The question was which of 11 crystals of space group P6/mmm that contain boron had a density of 10.92 g/cm³, within 0.30 g/cm³. The density was calculated for one candidate at a time with PBE in the unnamed code.

The following table gives the known mean atomic mass of each candidate.

```
candidate  mean atomic mass (u)
B4Cl3                     21.37
BAs5                      64.24
Al3B2P                    22.26
HfB2                      66.70
Ti2B                      35.51
B2SbN                     39.35
Ca3B5                     21.79
MnWB4                     47.00
SiB3                      15.13
SiB5                      13.69
Sc3BN2                    28.95
```

The search was guided by a trend seen earlier for crystals of space group P6/mmm that contain boron: where the mean atomic mass was higher, the density was mostly higher as well.

The calculation for MnWB4, the starting candidate, gave 9.46 g/cm³. Too low. The search moved to a higher mean atomic mass and chose BAs5, at 64.24 u, which gave 3.66 g/cm³. For BAs5, the result departed from the target in spite of its mean atomic mass, so the rule of thumb did not fully hold. Since the value fell short of the target, the next candidate was HfB2, with a higher mean atomic mass of 66.70 u. Its result was 11.12 g/cm³. The crystal therefore met the requirement, and the search stopped here.